This entry seeks, among 15 crystals of space group P-1, one with a band gap of 2.6 eV, within 0.2 eV. The band gap is calculated for one candidate at a time with PBEsol in VASP. Below, the candidates appear with their mean atomic mass, which is known in advance.

\begin{tabular}{lr}
\hline
candidate & mean atomic mass (u) \\
\hline
NbBiO4 & 61.0 \\
NaAs3H2O9 & 26.3 \\
Pd3PtSe4S4 & 79.9 \\
ZnH2SO5 & 19.9 \\
Nb4S5O5 & 43.7 \\
La2C2BrN4Cl & 47.3 \\
K4TeO5 & 36.4 \\
NbMo3 & 95.2 \\
Zr4TaNbW2C8 & 68.9 \\
AgPbF6 & 53.6 \\
NaSb3H2O9 & 35.6 \\
TiSi2GeO8 & 25.4 \\
ScTaO4 & 48.3 \\
Y6NiI10 & 109.5 \\
NaP3H2O9 & 17.5 \\
\hline
\end{tabular}

Among crystals of space group P-1, a higher mean atomic mass has mostly gone with a smaller band gap in earlier results, and the search uses this to choose. For AgPbF6, the first candidate, the calculation gives 0.0 eV. The value is below the target. A candidate with a lower mean atomic mass, NaP3H2O9 at 17.5 u, gives 5.5 eV. The last two points, taken on a straight line, suggest a mean atomic mass of about 36.5 u. The best remaining match is K4TeO5, with 36.4 u, and its result is 1.9 eV. Joining the two latest results by a straight line points to a mean atomic mass of roughly 32.7 u. NaSb3H2O9, with 35.6 u, is nearest among those left and yields 1.7 eV. Contrary to the rule of thumb, NaSb3H2O9 lands further from the target. Other factors besides mean atomic mass play a part. Since the result falls short of the target, ZnH2SO5 follows, its mean atomic mass being lower at 19.9 u. The result is 4.4 eV. A straight line through the last two results puts the target at a mean atomic mass of about 30.4 u. Of the remaining candidates, NaAs3H2O9 comes nearest (26.3 u) and gives 2.8 eV. The search ends here, since this crystal meets the target of 2.6 eV.